At what biaxial strain in the (0001) plane does the volume per atom of ZrHf2Se6 (P-3m1) reach 24.56 Å³, to within 0.05 Å³? We answer this with calculations using SevenNet-0+D3(BJ) in SevenNet 0.13.0. Only the settings -0.8, 0, +0.8 and +1.6 % can be computed. Intermediate values are not available.

We begin at -0.8 % and obtain 23.90 Å³. As the current value is too low and stretching a crystal usually gives it more volume, the search moves to +0.8 %. This gives 24.40 Å³. Drawing a straight line through the two most recent results, we expect the target near +1.31 %. We therefore run at +1.6 %, the closest setting to hand, and obtain 24.66 Å³. The search therefore ends without a setting that satisfies the tolerance. Settings +0.8 % and +1.6 % are neighbours and their results bracket 24.56 Å³, yet both miss it by too much. The best we can offer is +1.6 %, with 24.66 Å³, and a linear estimate puts the target at about +1.29 %.